Here we search for the biaxial strain in the (0001) plane that brings the maximum atomic spin moment of VCrO3 (R32) to 2.460 μB, to within 0.010 μB. Each trial is a calculation with PBE in VASP 6.6.1. Only -2, -1, 0, +1 and +2 % are available as settings for the runs, and any answer must be chosen from among them.

The first run is made at −1 % and gives a value of 2.519 μB. This is too high, but from a single run we cannot yet tell which way to go, so we make a second run at +1 %. It gives 2.619 μB. If we draw a straight line through the two most recent results, it meets the target near −2.2 %. We therefore run at −2 %, the closest available setting, and get 2.459 μB. The result lies within the tolerance, which means the search is finished. Reaching 2.460 μB took three runs.